Locating the biaxial strain in the (0001) plane at which Zn8SeS7 (P3m1) attains a target mean nearest-neighbour distance

We determine the biaxial strain in the (0001) plane at which the mean nearest-neighbour distance of Zn8SeS7 (P3m1) reaches 2.362 Å within 0.001 Å, using PBE calculations in GPAW 26.7.0. Calculations are available only at the following settings: -1.5, -0.75, 0, +0.75 and +1.5 %.

At +1.5 %, the initial calculation yields 2.367 Å.

The result so far is too high. Given that stretching a crystal usually moves its atoms apart, 0 % is chosen next and yields 2.362 Å.

This meets the target of 2.362 Å within tolerance, and the search stops.